# Looking through crystals of three elements for the right minimum direct gap

The question was which of these 11 crystals of three elements reaches a minimum direct gap of 0.698 eV, give or take 0.100 eV. I worked through them one by one with vdW-DF3-opt2 in Quantum ESPRESSO.

I already had the volume per atom of every candidate from previous calculations, listed below.

| candidate | structure | volume per atom (Å³) |
|---|---|---|
| Ge2N2O | Cmc2_1 | 13.827 |
| MgZnS2 | P-4m2 | 21.097 |
| ZnSn3O4 | Amm2 | 17.731 |
| Ge2As2O | Cmc2_1 | 21.042 |
| ZrSi5N8 | I-4 | 10.645 |
| SiPb2O4 | I4/mmm | 12.819 |
| CaCu2O2 | I4_1/amd | 12.992 |
| Li2HfF6 | P-31m | 10.966 |
| Zn2CdS3 | Imm2 | 21.264 |
| ZrHfO4 | P-4m2 | 11.180 |
| InAgO2 | P6_3/mmc | 14.884 |

I chose with one rule in mind: for crystals of three elements, earlier results show the volume per atom and the minimum direct gap mostly move in opposite directions, so a larger volume per atom points to a smaller minimum direct gap. The first candidate was SiPb2O4. Its minimum direct gap is 2.137 eV. That was too high. I tried ZnSn3O4 next, with a volume per atom of 17.731 Å³, which is larger, and found 1.987 eV. The result exceeded the target, and a candidate with a larger volume per atom was chosen, Ge2As2O at 21.042 Å³. This gave 0.707 eV. So this one fits, and I did not need to look further.